The aim is to find, among 13 nitrogen-doped crystals, a crystal whose gap between filled and empty levels is 1.03 eV to within 0.04 eV. Candidates were calculated one after another using PBEsol in the unnamed code. Earlier calculations provide the change in volume per atom for every candidate, as given in the following table.

```
candidate	crystal structure	defect	change in volume (%)
BaZrO3	P6_3/mmc	N-doped, cell of 30 atoms	-0.076
LiNbO3	R3c	N-doped, cell of 40 atoms	0.536
SrRuTeO6	P312	N-doped, cell of 27 atoms	0.727
InCu7O4	C2/m	N-doped, cell of 24 atoms	-1.968
GdTaO4	C2/c	N-doped, cell of 24 atoms	0.725
Si3GeO8	Cmmm	N-doped, cell of 48 atoms	0.406
Ba2ZrTiO6	P4mm	N-doped, cell of 40 atoms	0.172
Mg4ZnO5	Immm	N-doped, cell of 50 atoms	0.304
MgZnGe2O6	R3	N-doped, cell of 40 atoms	0.462
MgZnO2	R-3m	N-doped, −1.5% biaxial strain in the (0001) plane, cell of 52 atoms	0.239
CaFe2Si4O12	C2	N-doped, cell of 38 atoms	-2.257
Al3GaO6	Cm	N-doped, cell of 30 atoms	0.892
Al2Ga2GeO8	C2/m	N-doped, cell of 26 atoms	0.913
```

Earlier results for nitrogen-doped crystals show that those with a larger change in volume per atom mostly have a larger gap between filled and empty levels. This tendency guides the choice of the next candidate.

The first candidate is N-doped InCu7O4, whose gap between filled and empty levels comes out as 0.00 eV.

To raise the result, a candidate with a larger change in volume per atom is needed. N-doped LiNbO3, at 0.536 %, gives 0.34 eV.

The next candidate is N-doped Al2Ga2GeO8, selected for its larger change in volume per atom of 0.913 %, since the previous value was too low. Its result is 1.02 eV.

This is the crystal that was looked for, and the search concludes after three runs.